Finding the pressure at which TaN (rock salt) reaches a target mean nearest-neighbour distance

At which pressure the mean nearest-neighbour distance of TaN (rock salt) comes to 2.199 Å, within 0.001 Å, is settled here by calculations with PET-OMat-S in UPET 0.3.1. Only the settings 0, 2.5, 5 and 7.5 GPa were available for the runs.

With 0 GPa as the first setting, the result is 2.209 Å. It is known that pressure usually brings the atoms closer together. With the present value too high, the next run therefore uses 2.5 GPa, which yields 2.204 Å.

According to a linear estimate from the last two runs, the target lies near 5.0 GPa. The closest available setting, 5 GPa, gives 2.199 Å. With this value inside the tolerance, the search is complete after three runs.